### Search over biaxial strain in the (110) plane for a target volume per atom in ZrCoBi (half-Heusler)

This search fixes the biaxial strain in the (110) plane for which ZrCoBi (half-Heusler) reaches a volume per atom of 20.56 Å³, give or take 0.02 Å³. Calculations: CHGNet 0.3.0, the chgnet package. We can run the calculations only at 0, +1.5, +3 and +4.5 %.

First run at +1.5 %: 20.48 Å³.

The current value is too low. Because stretching a crystal usually gives it more volume, the search continues with +3 % and gets 20.56 Å³. The result falls within the tolerance, and the search ends.